Among 12 crystals that contain nitrogen, a crystal with a band gap of 2.71 eV, to within 0.10 eV, was sought. Candidates were calculated one after another with PBE+D3(BJ), using Quantum ESPRESSO. Structural relaxation had been carried out separately, with PBE, prior to these calculations.

The table below gives the known mean atomic mass of each candidate.

```
candidate         mean atomic mass (u)
Si2Ge3SnN8 (P1)                     36
Sn3N4 (P31c)                        59
GaAlN2 (P-4m2)                      31
Al3BN4 (P-43m)                      18
ZnSiN2 (Pna2_1)                     30
AgNO3 (R3m)                         34
MgSnN2 (P3m1)                       43
GaAlN2 (R3m)                        31
AlB2N3 (Cm)                         15
NaNO3 (R3m)                         17
GaInN2 (P-4m2)                      53
Si2GeN4 (P2_1/m)                    26
```

Among crystals that contain nitrogen, a higher mean atomic mass had been found mostly to go with a smaller band gap in earlier results. The search made use of this trend.

The first candidate was Sn3N4, whose band gap came out as 0.17 eV. To raise the result, a candidate with a lower mean atomic mass was selected, namely GaAlN2 (P-4m2) (31 u). It gave 2.66 eV. This result identified the crystal that had been sought, after two runs.